One candidate at a time, the formation energy of 11 crystals that contain calcium is calculated with PBEsol in Quantum ESPRESSO 7.5 until one comes to -1.6489 eV/atom, within 0.1000 eV/atom.

Previously calculated mean nearest-neighbour distance for each candidate:

| candidate | mean nearest-neighbour distance (Å) |
|---|---|
| CaHfO3 (cubic perovskite) | 2.206 |
| Ca3TlCd2 (P-3m1) | 3.269 |
| Ca3Te2Se (P-6m2) | 3.071 |
| Ca2Mg2CdO5 (Immm) | 2.199 |
| BaCaZrTiO6 (P4mm) | 2.072 |
| CaPdO2 (P4/mmm) | 2.135 |
| Ba2CaSi6 (P-3m1) | 2.656 |
| BaCa2Sb2 (P-3m1) | 3.208 |
| SrCa2Sb2 (P-3m1) | 3.158 |
| Ca2Fe2S2OF2 (I4/mmm) | 2.231 |
| BaCaTiNbO6 (Pmmm) | 2.144 |

Trend from earlier results, limited to crystals that contain calcium: larger mean nearest-neighbour distance, mostly higher formation energy. Candidates are picked accordingly.

For BaCaZrTiO6, the first candidate, the formation energy comes out as -3.2396 eV/atom. The value is below the target, so Ba2CaSi6 comes next. Its mean nearest-neighbour distance, 2.656 Å, is larger, and its result is -0.4135 eV/atom. The value is above the target, so CaPdO2 comes next. Its mean nearest-neighbour distance, 2.135 Å, is smaller, and its result is -1.6678 eV/atom. This is the crystal that was looked for, after three runs.